For KTaO3 (cubic perovskite), the aim is a band gap of 2.28 eV, within 0.01 eV, by adjusting the pressure. Each run is calculated with PBE in the unnamed plane-wave code. Calculations are available only at -2, -1, 0, 1.8, 4.2, 7, 9, 15, 18, 30, 45, 50, 60, 75 and 100 GPa.

Starting at 0 GPa, the result is 2.16 eV. Since the value is too low and one run leaves the direction open, the next run is at 1.8 GPa, giving 2.18 eV.

A straight line through the last two runs reaches the target at about 10.8 GPa. The nearest available setting, 9 GPa, gives 2.26 eV. The last step went the right way but not far enough, so the next run is at 15 GPa. It gives 2.32 eV. Between the neighbouring settings 9 GPa and 15 GPa the value passes through the target of 2.28 eV, but neither result is within the tolerance. Of the two, 9 GPa comes closest, with 2.26 eV. Interpolating linearly, the target would be reached near 11.0 GPa.

The table below summarizes every run, arranged in the sequence in which it was performed.

| pressure (GPa) | band gap (eV) |
|---|---|
| 0 | 2.16 |
| 1.8 | 2.18 |
| 9 | 2.26 |
| 15 | 2.32 |